Looking for the right bulk modulus among crystals that contain magnesium

Calculations with PBEsol in the unnamed plane-wave code are made one candidate at a time, to find which of 13 crystals that contain magnesium has a bulk modulus of 170.5 GPa, within 5.0 GPa. Previous calculations supply the formation energy for all of the candidates, collected here.

| candidate | formation energy (eV/atom) |
|---|---|
| MgZnHgO3 (P3m1) | -1.4038 |
| MgCd4Te5 (R3m) | -0.4704 |
| Mg2SiGeAs4 (I-4) | -0.2614 |
| MgCdO2 (R-3m) | -1.8712 |
| Mg3Cu3As4 (P-43m) | -0.1427 |
| Mg4SiGeO8 (F-43m) | -2.6119 |
| Mg2HfTiO6 (R3) | -3.1108 |
| MgBeGe2As4 (I-4) | -0.1572 |
| MgTiO3 (R-3) | -3.0388 |
| SrYbMg4Sb4 (P2/m) | -0.7158 |
| MgHg4S5 (I-4m2) | -0.4405 |
| Mg2TaN3 (C2/m) | -1.2092 |
| MgCuP (P6_3/mmc) | -0.4157 |

Among crystals that contain magnesium, a higher formation energy has mostly gone together with a lower bulk modulus in earlier results, and that pattern guides the search. The search starts with Mg3Cu3As4, which gives 71.9 GPa. To bring the value up, a crystal with a lower formation energy is chosen: MgCdO2, at -1.8712 eV/atom. It gives 148.4 GPa. A linear estimate aims at a formation energy of about -2.3705 eV/atom, and Mg4SiGeO8, at -2.6119 eV/atom, is the nearest candidate remaining. It gives 173.7 GPa. This is the crystal the search was looking for, found after three runs.